Which of 11 crystals of space group C2/m has a formation energy of -1.8182 eV/atom, within 0.0900 eV/atom? We compute the formation energy one candidate at a time with PBE in GPAW.

Known values of the mean atomic mass for the candidates:

| candidate | mean atomic mass (u) |
|---|---|
| MnPbTe2 | 129.33 |
| TaVO5 | 44.56 |
| RbAuBr3 | 104.43 |
| Y3Sc4N7 | 38.90 |
| Ni3Pd2 | 77.78 |
| CoNi2Pt | 92.85 |
| Ca6AlAu | 58.05 |
| Na2TaNbAs4 | 77.44 |
| NaLaSn2O6 | 49.53 |
| Mg3CdO4 | 31.17 |
| Mg3BiSb | 80.73 |

Following earlier results for crystals of space group C2/m, in which a higher mean atomic mass mostly came with a higher formation energy, the choice is made accordingly.

The first candidate is Na2TaNbAs4, with a formation energy of -0.4159 eV/atom.

Too high. Next is Mg3CdO4, with the lower mean atomic mass of 31.17 u, giving -2.2048 eV/atom.

By a straight line through the last two results, the target lies at a mean atomic mass of about 41.17 u. The closest remaining crystal, Y3Sc4N7 (38.90 u), gives -1.7775 eV/atom.

The target, -1.8182 eV/atom, is met within tolerance, so the search ends with this crystal after three runs.